The task was to find the strain along [010] under uniaxial stress that brought the minimum direct gap of Sc4AlInN6 (C2/m) to 1.643 eV, within 0.005 eV. Each run was a PBEsol calculation done in VASP 6.6.1. We restricted ourselves to -1, -0.5, 0, +0.5 and +1 %, because no calculations could be carried out at any other setting.

The first run, at 0 %, gave 1.591 eV. We were below the target and did not yet know the direction, so we tested -0.5 %. The result was 1.616 eV.

We drew a straight line through the last two results. It crossed the target at about -1.04 %, so we ran the nearest available setting, -1 %, and got 1.641 eV. This met the target of 1.643 eV within the tolerance, so we stopped.